The task is to find which of 11 crystals of 5 elements has a band gap of 1.41 eV, within 0.10 eV. For this, the band gap of one candidate after another is calculated with PBE, using CP2K. For each candidate, the formation energy has been calculated before. The values are as follows.

```
candidate             formation energy (eV/atom)
YScAlBiO6 (R3)                             -2.64
Ga4Au4TeSe6S (Amm2)                        -0.22
Cs2LaYZn2Te6 (C2/m)                        -1.16
ZrHf2TaNbN5 (Imm2)                         -1.54
YAl2Ga4SbN8 (I-4m2)                        -0.49
ZrHfTi2Pb4O12 (Imm2)                       -2.42
NaLaZrHfO6 (I-4)                           -3.23
Zr2HfSi2PbO12 (C2)                         -2.58
Zn2AlGa2InO8 (Cm)                          -1.83
Zr3HfNb2C3N3 (P31m)                        -1.15
HfTa2W2MoC6 (Pm)                           -0.38
```

Earlier results for crystals of 5 elements show that those with a higher formation energy mostly have a smaller band gap. This is used to guide the choice of the next candidate.

The search is started with HfTa2W2MoC6. Its band gap comes out as 0.00 eV. This result is too low, so a crystal with a lower formation energy is chosen next: ZrHf2TaNbN5, whose formation energy is -1.54 eV/atom. It gives 0.00 eV. The value is too low. The next candidate is therefore Zr2HfSi2PbO12, whose formation energy of -2.58 eV/atom is lower, and 2.18 eV is found for it. A straight line through the last two results puts the target at a formation energy of about -2.21 eV/atom. Of the remaining candidates, ZrHfTi2Pb4O12 comes nearest, with -2.42 eV/atom, and gives 2.26 eV. The result for ZrHfTi2Pb4O12 has moved away from the target, against the rule of thumb. So formation energy is not all that counts, and the search is continued. A higher formation energy should bring the value down, so Zn2AlGa2InO8 is chosen, with -1.83 eV/atom. Its result is 1.47 eV. The target, 1.41 eV, is met within the tolerance, so the search ends with this crystal after five runs.